## Selection of crystals of space group P-4m2 by maximum zone-centre phonon frequency without LO shift

Among 14 crystals of space group P-4m2, one is sought whose maximum zone-centre phonon frequency without LO shift equals 322 cm⁻¹, to within 20 cm⁻¹. Candidates are calculated one after another with PET-OMat-S, using UPET. For each candidate the volume per atom is known from prior calculations, as set out below.

\begin{tabular}{lr}
\hline
candidate & volume per atom (Å³) \\
\hline
NiPd2PtSi2 & 15.0 \\
Ga3AlAs4 & 23.7 \\
Mn3In2Co3 & 14.3 \\
La2GaNiSb4 & 25.5 \\
BiVO4 & 11.4 \\
AlGa7P8 & 20.9 \\
Hf4TiSi2GeO16 & 11.5 \\
Co3Ni3Cu2 & 11.1 \\
AgInTe2 & 35.0 \\
MgHgS2 & 24.9 \\
HfGe2Sn & 29.7 \\
SiGe3 & 22.9 \\
Ce4MnFe3Si4 & 18.2 \\
Ti3C2F & 11.6 \\
\hline
\end{tabular}

The choice of candidates rests on earlier findings for crystals of space group P-4m2, according to which their volumes per atom and maximum zone-centre phonon frequencies without LO shift mostly vary in opposite directions. The initial candidate, NiPd2PtSi2, gives a value of 358 cm⁻¹. Because this value is above the target, the next calculation concerns AlGa7P8, whose volume per atom is larger, at 20.9 Å³. It returns 451 cm⁻¹. For AlGa7P8, the result moved away from the target in spite of the rule of thumb. Evidently the volume per atom is not all that matters, and further candidates are considered. Since the value exceeds the target, the search turns to a crystal with a larger volume per atom, namely MgHgS2 (24.9 Å³). The result is 332 cm⁻¹. Accordingly, this is the crystal sought, and no further candidates need to be examined.